We search among 11 cobalt-doped crystals for one with a change in volume per atom of -1.3 % within 0.1 %, computing one candidate after the other with EAM in LAMMPS 22 Jul 2025.

Earlier calculations give the distance to the site's neighbours of each candidate, as the following table lists.

| candidate | crystal structure | defect | mean distance to neighbours (Å) |
|---|---|---|---|
| Ta | bcc | Co-doped, cell of 32 atoms | 2.799 |
| Al4CuPt3 | R3 | Co-doped, cell of 32 atoms | 2.592 |
| Au | fcc | Co-doped, cell of 27 atoms | 2.833 |
| AlPt | P2_13 | Co-doped, cell of 64 atoms | 2.600 |
| Fe3NiPdPt | Amm2 | Co-doped, cell of 36 atoms | 2.602 |
| TiPt3 | Cu3Au type | Co-doped, cell of 32 atoms | 2.752 |
| FeNi3 | Cu3Au type | Co-doped, cell of 32 atoms | 2.505 |
| Ti2PdPt9 | P4/mmm | Co-doped, cell of 24 atoms | 2.751 |
| CuAu3 | P4/mmm | Co-doped, cell of 32 atoms | 2.744 |
| FeNi6Pt | P4/mmm | Co-doped, cell of 32 atoms | 2.499 |
| Pd | fcc | Co-doped, cell of 27 atoms | 2.721 |

Earlier results for cobalt-doped crystals show that those with a larger distance to the site's neighbours mostly have a smaller change in volume per atom. We use this to guide the choice. Co-doped CuAu3 comes first. Its change in volume per atom is -0.2 %. Since the value is too high, we choose Co-doped Au, with a larger distance to the site's neighbours of 2.833 Å, and obtain -1.3 %. With this the target -1.3 % is reached, and this crystal is our answer. The search uses two runs.